## Adjustment of share of Hf replaced by Ti for a prescribed lattice parameter b of ZrHf3O8 (Amm2)

Sought: the share of Hf replaced by Ti that gives ZrHf3O8 (Amm2) a lattice parameter b of 7.003 Å, within 0.020 Å. All runs were made with PBEsol in GPAW 26.7.0. No settings other than 0, 33.3, 66.7 and 100 % were considered in the calculations.

A first run is made at 66.7 %. It gives 6.956 Å.
The value is too low. Since one run does not show which way to go, a second run is made at 0 %. It gives 7.143 Å.
The target is enclosed by the runs at 0 % and 66.7 %. The intermediate setting 33.3 % is therefore used, and 7.046 Å is obtained.
No setting met the tolerance. The target 7.003 Å lies between the results for the neighbouring settings 33.3 % and 66.7 %, but neither result falls within the tolerance. The closest result, 7.046 Å, was obtained with 33.3 %. A linear interpolation between the two results reaches the target at about 49 %.